This section determines the biaxial strain in the (001) plane required for ZnSe (zinc blende) to reach a volume per atom of 22.570 Å³ within 0.050 Å³. All runs were performed in Quantum ESPRESSO 7.5 at the PBEsol level. The runs are restricted to the settings -3, -1.5, 0, +1.5 and +3 %.

The first run, at 0 %, gave 22.305 Å³.

As the result is too low and stretching a crystal usually gives it more volume, the search was moved accordingly. With +3 %, 22.790 Å³ was obtained.

Joining the last two results by a straight line puts the target at roughly +1.6 %. At +1.5 %, the nearest available setting, the result was 22.559 Å³.

This is within the tolerance of the target, and the search was ended after three runs.